My goal was an energy above the undeformed crystal of 3.6 meV/atom for InAs (zinc blende), within 0.6 meV/atom, by adjusting the biaxial strain in the plane normal to [111]. I did the calculations in the unnamed code at the r2SCAN level. The settings available to me are +0.42, +0.83, +1.25, +1.67, +2.08 and +2.5 %, and nothing in between.

I began with +0.42 %, which gave 0.4 meV/atom.

The value so far was too low. Since the energy rises as the crystal is deformed further, I knew which side to go to, and the next run at +1.25 % gave 3.3 meV/atom.

Close enough to the target, so I stopped here.